# A scan over the biaxial strain in the (0001) plane to reach a wanted mean nearest-neighbour distance for SiGe (P3m1)

Using GPAW 26.7.0 with PBEsol, we search for the biaxial strain in the (0001) plane at which SiGe (P3m1) has a mean nearest-neighbour distance of 2.396 Å, to within 0.001 Å. Runs can be done at -0.75, 0, +0.75 and +1.5 %, but not at any setting in between or beyond.

Our starting point is 0 %, which gives 2.386 Å. The value we have is too low, and we know that stretching a crystal usually moves its atoms apart. That points us to +0.75 %. This run gives 2.391 Å.

Drawing a straight line through the last two points puts the target near +1.50 %, so we run at +1.5 %, the closest setting available, and get 2.396 Å. That is close enough to the target of 2.396 Å, so the search ends after three runs.